## A beginner's guide to choosing among crystals that contain silicon by bulk modulus

Our question: among 12 crystals that contain silicon, which one has a bulk modulus of 94 GPa, to within 8 GPa? Each candidate is calculated separately with PBEsol in VASP 6.6.1. From earlier calculations, we already know the volume per atom of each candidate. They are listed here.

| candidate | structure | volume per atom (Å³) |
|---|---|---|
| Si5Sn2Pb | P-42m | 25.5 |
| Si7Ge | P-43m | 20.4 |
| LaRu2Si2 | I4/mmm | 17.4 |
| SiSn | P6_3mc | 26.9 |
| Si5SnC6 | P31m | 11.1 |
| Si3GeO8 | C2/m | 8.2 |
| NaIrSi3 | I4mm | 16.7 |
| RuWSi2 | Heusler | 13.1 |
| Sc2Si2O7 | C2/m | 11.5 |
| HfTiSi2S8 | I-4m2 | 19.6 |
| IrMoSi | half-Heusler | 16.3 |
| FeNiSi2 | Pmn2_1 | 11.5 |

For crystals that contain silicon, earlier results suggest that a larger volume per atom usually goes with a lower bulk modulus. This helps us decide which candidate to try. Our first calculation is for Sc2Si2O7, with a result of 167 GPa. The result is above the target. Following the rule of thumb, we move to a larger volume per atom and choose NaIrSi3 (16.7 Å³), which gives 104 GPa. From a linear estimate through the last two points, the target lay near a volume per atom of 17.5 Å³. The nearest candidate left was LaRu2Si2, with 17.4 Å³. Its result was 137 GPa. For LaRu2Si2 the value went the wrong way, which the rule of thumb did not predict. This shows the volume per atom is only part of the story, and the search continues. To bring the value down toward the target, we try Si7Ge, with a larger volume per atom of 20.4 Å³. The result is 90 GPa. This is within the tolerance of the target, so this crystal is the one we were looking for.